Using UPET 0.3.1 with PET-OMat-S, the maximum zone-centre phonon frequency without LO shift was computed candidate by candidate to find which of 12 crystals of four elements comes to 219.3 cm⁻¹ within 9.0 cm⁻¹.

Listed below is the bulk modulus for each candidate, as known from earlier calculations.

| candidate | structure | bulk modulus (GPa) |
|---|---|---|
| NbCo6Si2Ge4 | P-6m2 | 181 |
| Ga2In4SbAs5 | C2 | 49 |
| AlGa6Sb4As3 | R3m | 50 |
| Sr2Cu2SiGe | Pmm2 | 50 |
| Si3Ge5Pb3C | P3m1 | 52 |
| W4MoSi7Ge3 | Cm | 197 |
| Sn6TeSe2S3 | P2/m | 49 |
| Ni3CuSn2Bi | Cm | 96 |
| AlGa5Sb4As2 | Cm | 48 |
| KScAl2Au2 | Cm | 45 |
| LaCoAgSi2 | I-4m2 | 103 |
| Ga2InSbN2 | I-4m2 | 82 |

Earlier results for crystals of four elements show that those with a higher bulk modulus mostly have a higher maximum zone-centre phonon frequency without LO shift. This trend guided the choice of candidates.

The search opens with W4MoSi7Ge3, whose maximum zone-centre phonon frequency without LO shift comes out at 399.3 cm⁻¹. The value lies above the target. The search therefore moves to Ni3CuSn2Bi, whose bulk modulus of 96 GPa is lower, and obtains 226.6 cm⁻¹. The search thus ends with this crystal, which meets the target within the tolerance.